Using rVV10 in VASP, we go through 9 crystals that contain cobalt one at a time, looking for a maximum atomic spin moment of 1.03 μB within 0.10 μB. For the structures, we relied on a prior relaxation with PBE. Earlier calculations give us the density of states near the Fermi level of every candidate, listed below.

```
candidate,structure,DOS within 0.2 eV of the Fermi level (states/eV per atom)
Co3Ni2Pd2,R3m,1.32
CoNiSn2,Pmm2,0.58
Mn3Co3Pt2,P4mm,1.17
Sr2CoWS6,Fm-3m,0.41
CoPt,P4/mmm,1.11
FeCoNiPt,Pmmm,0.66
Sr2Co2O5,P4/mmm,0.64
Fe4Co3Ni,I4/mmm,1.09
Hf3Co3Si2Ge,P-62m,0.64
```

Earlier results give a guide for crystals that contain cobalt: when the density of states near the Fermi level is higher, the maximum atomic spin moment is mostly larger as well.

1. We begin with CoPt, which gives 1.85 μB.
2. Since the result is above the target, we pick FeCoNiPt, with a lower density of states near the Fermi level of 0.66 states/eV per atom. Result: 2.86 μB.
3. For FeCoNiPt, the value went the wrong way despite the rule of thumb. Clearly the density of states near the Fermi level does not decide everything, and the search continues. Since the result is above the target, we pick Sr2CoWS6, with a lower density of states near the Fermi level of 0.41 states/eV per atom. Result: 1.08 μB.

This is the crystal we were looking for, found after three runs.